Determination of the pressure at which AlGaO3 (R-3) attains a specified minimum direct gap

The pressure at which the minimum direct gap of AlGaO3 (R-3) reaches 5.02 eV, within 0.03 eV, is sought. It is determined by calculations with r2SCAN in VASP. The geometries used here had been relaxed with PBE. No settings other than 0, 4, 8 and 12 GPa are available for runs.

Starting at 4 GPa, the calculation yields 4.82 eV. The value is below the target, and the direction of change is not yet known, so 0 GPa is tried next. It gives 4.62 eV. From a straight line through the two latest points, the target is expected at about 8.0 GPa. A run at 8 GPa, the nearest possible setting, gives 5.01 eV. With this result inside the tolerance, the search is complete after three runs.